## The density of states near the Fermi level of crystals that contain gold: looking for a target value

The target is a density of states near the Fermi level of 0.305 states/eV per atom, within 0.010 states/eV per atom, among 8 crystals that contain gold. Calculations with RPBE in GPAW were done for one candidate at a time.

The mean nearest-neighbour distance of each candidate is already known from earlier calculations and is listed in the table below.

```json
[
  {"candidate": "InAuPd3Sn (P3m1)", "mean nearest-neighbour distance (Å)": 2.7743},
  {"candidate": "AgAu2Sn (F-43m)", "mean nearest-neighbour distance (Å)": 2.9853},
  {"candidate": "InAg2Au (P3m1)", "mean nearest-neighbour distance (Å)": 2.9739},
  {"candidate": "Ag2AuSb (P3m1)", "mean nearest-neighbour distance (Å)": 2.9738},
  {"candidate": "Al2Au (antifluorite)", "mean nearest-neighbour distance (Å)": 2.6442},
  {"candidate": "AuPd3 (Cu3Au type)", "mean nearest-neighbour distance (Å)": 2.8560},
  {"candidate": "Al6CoAu (P-6m2)", "mean nearest-neighbour distance (Å)": 2.5034},
  {"candidate": "AuPd3SnBi (P3m1)", "mean nearest-neighbour distance (Å)": 2.8356}
]
```

Earlier results for crystals that contain gold show that those with a larger mean nearest-neighbour distance mostly have a lower density of states near the Fermi level, and this was used to guide the choice of candidates. The search started with Al6CoAu, giving a density of states near the Fermi level of 0.570 states/eV per atom. Since the result is too high, I moved to Al2Au, whose mean nearest-neighbour distance is larger at 2.6442 Å, and this gives 0.309 states/eV per atom. This is close enough to 0.305 states/eV per atom to meet the tolerance, so this crystal is the one that was wanted.